For GaInSbN (P3m1), the pressure that gives a mean nearest-neighbour distance of 2.4454 Å, within 0.0007 Å, is sought here with rVV10 in the unnamed plane-wave code. The accessible settings are limited to 0, 0.5, 1 and 1.5 GPa, and no intermediate values can be run.

The search starts at 0 GPa, which gives 2.4505 Å. It is known that pressure usually brings the atoms closer together. With the current value too high, the search moves to 1 GPa, and the run returns 2.4413 Å. From a linear estimate through the last two runs, the target lies near 0.55 GPa. The run at 0.5 GPa, the closest available, gives 2.4458 Å. This meets the target of 2.4454 Å within the tolerance, and no further runs are needed after three runs.